I search 12 crystals of space group R3m that contain sulfur for a volume per atom of 27.95 Å³ ± 0.40 Å³, calculating one candidate after another with r2SCAN in VASP 6.6.1. Known values of the mean atomic mass for the candidates:

```
candidate    mean atomic mass (u)
Hg3Pb5Se4S4                130.12
GeSnSeS                     75.59
TaCu3Se3S                   80.07
ZnHg2PbS4                  100.25
Sn4S7O                      59.60
ZnCuTeS                     72.15
NbTeS                       84.19
CdGeTeS                     86.17
Hg5Se2S3                   125.71
Cd2SeS                      83.96
Cd5Te4S                    110.45
SnTeS                       92.79
```

Within crystals of space group R3m that contain sulfur, earlier results link a higher mean atomic mass to a larger volume per atom in most cases. I let this steer the search.

The first candidate is Cd5Te4S, and its volume per atom comes out as 33.17 Å³. The result is above the target. Next is TaCu3Se3S, whose mean atomic mass is lower at 80.07 u. It gives 22.27 Å³. A straight line through the last two results puts the target at a mean atomic mass of about 95.90 u. Of those left, SnTeS comes nearest (92.79 u), and it gives 27.92 Å³. This crystal meets the target, which ends the search after three runs.